Calculations with LDA in VASP were used to find at which biaxial strain in the (0001) plane the density of Sn4Se3S5 (R3m) came to 5.032 g/cm³, within 0.010 g/cm³. The calculations could be set up only at the following settings: -1.6, -0.8, 0, +0.8 and +1.6 %.

The first run, at 0 %, gave 5.095 g/cm³.

At this point the result was too high. It is known that stretching a crystal usually lowers its density, so the search moved to +0.8 %. This gave 5.032 g/cm³.

The result matched the target of 5.032 g/cm³ within the tolerance, and no further runs were made.